We look for the uniaxial strain along y at which the shortest interatomic distance of Sn (I4_1/amd) reaches 3.038 Å within 0.005 Å, and answer this with PBE calculations in the unnamed plane-wave code. Only the settings -2.88, -0.83, 0 and +4.18 % are open to calculation.

Our first run uses 0 % and returns 3.081 Å.

The current result is too high. It is known that stretching a crystal usually moves its atoms apart. The search accordingly steps to -0.83 %, where the value becomes 3.067 Å.

The last two runs, joined by a straight line, point to about -2.55 %. At -2.88 %, the nearest available setting, the result is 3.035 Å.

This is close enough to the target of 3.038 Å, which ends the search after three runs.